We sought the share of Gd replaced by La at which GdPtBi (half-Heusler) had a lattice parameter a of 6.84 Å, within 0.01 Å, and answered the question with PBE in the unnamed code. Calculations could be performed at 0, 25, 50, 75 and 100 %, and at these settings alone.

A first run was made at 100 %. It gave 6.97 Å. The first run used the extreme setting at one end of the available range, and its value was already too high. Only settings on one side of it could therefore bring the value down, and the next run used 75 %, which gave 6.93 Å.

The last two runs, joined by a straight line, pointed to about 19 %. The next run was therefore made at 25 %, the nearest setting available, and gave 6.84 Å. It fell within the tolerance, so the search stopped at this point.

The following table gathers all the runs in the order in which they were made.

| share replaced (%) | a (Å) |
|---|---|
| 100 | 6.97 |
| 75 | 6.93 |
| 25 | 6.84 |